## Tuning the density of CdO (wurtzite) through the share of Cd replaced by Mg

The aim of this part of the work was to locate the share of Cd replaced by Mg for which the density of CdO (wurtzite) equals 3.754 g/cm³ within a tolerance of 0.200 g/cm³. The calculations were carried out with SevenNet-0 in SevenNet. Since runs are possible only at 0, 25, 50, 75 and 100 %, the answer is restricted to these values.

The search started from 25 %, which gives a value of 5.582 g/cm³.

The value is above the target, but a single point cannot reveal which way to move, so a further calculation at 0 % was performed. It gives 6.261 g/cm³.

From a linear estimate through the previous two runs, the target should lie at about 92 %. The closest setting that can be used is 100 %, and it gives 2.733 g/cm³.

The straight line defined by the last two results crosses the target at approximately 71 %, so the next run was made at 75 %, the nearest available setting. It yields 3.868 g/cm³.

This value lies within the tolerance, so the search was complete after four runs.